This part of the report searches for the biaxial strain in the (001) plane that gives HfTi2NbO8 (Cm) a volume per atom of 13.471 Å³, within 0.020 Å³, based on calculations with PBE in CP2K 2026.2. Only the settings -0.75, 0, +0.75 and +1.5 % were available for the runs.

The first run, at 0 %, gives 13.342 Å³. Physics gives a clear hint here: stretching a crystal usually gives it more volume. With the value too low, the next setting to try was +0.75 %, and it produced 13.472 Å³. This value is sufficiently close to the target, and so no further runs were needed.